To find where the volume per atom of SrTiO3 (cubic perovskite) comes to 10.87 Å³, within 0.05 Å³, we vary the pressure and calculate each setting with PBEsol in GPAW. Only the settings 0, 5, 10 and 20 GPa are available for calculation.

Starting at 5 GPa, we get 11.56 Å³.
The value so far is too high. Since pressure lowers the volume per atom, the next run moves to 10 GPa, which gives 11.29 Å³.
A linear estimate from the last two results points to about 17.8 GPa. We run the closest setting, 20 GPa, and get 10.85 Å³.
With 10.85 Å³ at 20 GPa, the search reaches its goal of 10.87 Å³ after three runs.